A worked search: the bulk modulus of crystals of space group R3

Which of 9 crystals of space group R3 had a bulk modulus of 151.8 GPa, within 5.0 GPa? To find out, we calculated the bulk modulus of one candidate at a time, using PET-MAD-S 1.6 in UPET 0.3.1. Before starting, we collected the mean nearest-neighbour distance of every candidate from earlier calculations, as shown in the following table.

```
candidate      mean nearest-neighbour distance (Å)
Sr2Al3Ge3PbH3                                 2.11
MgCdSn2O6                                     2.07
Ag3SCl                                        2.54
SrAl3Ge3Pb2H3                                 2.11
Ag3SI                                         2.64
Ag3SBr                                        2.58
Ga2BN3                                        1.71
ScAlGa2S6                                     2.40
Ge3Sn3N8                                      1.89
```

Among crystals of space group R3, a larger mean nearest-neighbour distance had mostly gone together with a lower bulk modulus in earlier results. This pattern helped us decide which candidate to try.

Our first calculation was for Sr2Al3Ge3PbH3, which gave 45.6 GPa.

This was too low, so next we chose a crystal with a smaller mean nearest-neighbour distance: Ga2BN3, whose mean nearest-neighbour distance is 1.71 Å. It gave 237.5 GPa.

Using a linear estimate from the last two results, we expected the target at a mean nearest-neighbour distance of about 1.89 Å. Among the remaining candidates, Ge3Sn3N8 was nearest, at 1.89 Å. It gave 149.8 GPa.

Since this matched the target of 151.8 GPa closely enough, we had found the crystal we wanted.